### Which strain along [001] under uniaxial stress yields the wanted volume per atom in Cu2ZnSnS4 (I-42m)

At what strain along [001] under uniaxial stress does the volume per atom of Cu2ZnSnS4 (I-42m) reach 19.72 Å³, within 0.01 Å³? Calculations with r2SCAN in VASP 6.6.1 answer this. The available settings are -1.6, -0.8, 0, +0.8 and +1.6 %. No others can be computed.

We start at 0 % and get 19.80 Å³. So far the result is too high. We know that stretching a crystal usually gives it more volume. That points to -0.8 %, which gives 19.76 Å³. Assuming a straight line through the last two runs, the target falls at about -1.60 %. The nearest setting, -1.6 %, gives 19.72 Å³. This is within the tolerance. The search ends.